### Search for a prescribed work function among films that contain zinc

The target is a work function of 5.05 eV within 0.06 eV. Candidates are 15 films that contain zinc, calculated successively with PBE in VASP 6.6.1. Each candidate's mean nearest-neighbour distance, taken from earlier calculations, is listed in the table.

| candidate | crystal structure | film | mean nearest-neighbour distance (Å) |
|---|---|---|---|
| Na2ZnHgSb2(100) | – | 9 Å, Hg at the surface | 2.94 |
| Mg4ZnPd(100) | C2/m | 20.1 Å | 2.77 |
| NbZn3(111) | Cu3Au type | 9.1 Å | 2.63 |
| Zr2Zn(100) | – | 8 Å, Zn at the surface | 2.92 |
| ZnNiSn2(10-10) | P-3m1 | 7.3 Å | 2.56 |
| ZnNi(110) | – | 12 Å, Zn at the surface | 2.50 |
| TiZn(110) | CsCl type | 6.6 Å | 2.69 |
| SrZn2Si2(010) | Imm2 | 8.9 Å | 2.64 |
| Zn2CoAu(110) | P4/mmm | 6.6 Å | 2.56 |
| ZnIr2Si2(0001) | P-3m1 | 5.5 Å | 2.43 |
| HfZnSb2(11-20) | R3m | 6.8 Å | 2.72 |
| Mg2ZnPd(110) | Heusler | 4.6 Å | 2.71 |
| Zn2CrTe3(010) | Imm2 | 13.2 Å | 2.64 |
| ZnAu(110) | CsCl type | 9.0 Å | 2.74 |
| Mg2Zn(10-10) | P-62m | 4.6 Å | 2.81 |

Among films that contain zinc, a larger mean nearest-neighbour distance has mostly gone with a smaller work function in earlier results, and this guides the search.

The first candidate, Zr2Zn(100), gives 3.47 eV. Since the value lies below the target, we turn to ZnNiSn2(10-10), whose mean nearest-neighbour distance is smaller at 2.56 Å. It gives 4.22 eV. The value is too low. ZnIr2Si2(0001), with a smaller mean nearest-neighbour distance (2.43 Å), gives 5.05 eV. This crystal is the one sought, and the search ends.